Target: a volume per atom of 23.44 Å³ (within 0.03 Å³) for Al3GaSbAs2P (Amm2). The biaxial strain in the (001) plane is varied and each setting is calculated with SevenNet-0+D3(BJ) in SevenNet 0.13.0. The answer is limited to the computed settings, which are 0, +1.2, +2.4 and +3.6 %.

Starting at 0 %, the run gives 23.22 Å³.

So far the value is too low. It is known that stretching a crystal usually gives it more volume. Accordingly +1.2 % is tried next and yields 23.44 Å³. The result meets the target of 23.44 Å³ within the tolerance. The search is complete.